The search seeks, among 14 crystals of space group I4/mmm, one with a density of 6.5 g/cm³ to within 0.3 g/cm³, calculating each candidate in turn with r2SCAN+D3(BJ) in VASP. Known values of mean atomic mass for the candidates are as follows.

| candidate | mean atomic mass (u) |
|---|---|
| Si2Sn | 58 |
| Mg3Cu2Cl2O4 | 30 |
| Na2La2BiCl5 | 71 |
| AgF | 63 |
| BaS2 | 67 |
| Ca4Bi2O | 85 |
| Ba2PbO4 | 78 |
| Ca4As2O | 47 |
| Hf2CO2 | 80 |
| HgF | 110 |
| Mg2ZnP2 | 35 |
| WP2 | 82 |
| InSe | 97 |
| Ba2SnO4 | 65 |

Candidates are selected according to a trend among crystals of space group I4/mmm: earlier results show that a higher mean atomic mass mostly goes with a higher density. The first candidate, Na2La2BiCl5, gives a density of 3.4 g/cm³. Since the value is too low, InSe follows, with its higher mean atomic mass of 97 u. The result is 6.5 g/cm³. InSe gives 6.5 g/cm³, meeting the target after two runs.